**Finding the right biaxial strain in the (001) plane for a chosen mean nearest-neighbour distance in MgCr2O4 (I4_1/amd)**

We look for the biaxial strain in the (001) plane that gives MgCr2O4 (I4_1/amd) a mean nearest-neighbour distance of 1.979 Å, within 0.001 Å. Each run is a PBEsol calculation in VASP. Runs were possible at a fixed set of settings only. These were 0, +1, +2 and +3 %.

A first calculation at 0 % gives 1.965 Å. The current value is too low. Here the physics helps, since stretching a crystal usually moves its atoms apart. The next setting is therefore +1 %. It gives 1.970 Å. Draw a straight line through the last two points. It reaches the target near +2.8 %. At +3 %, the nearest option, the result is 1.980 Å. That is within the tolerance, and the search ends.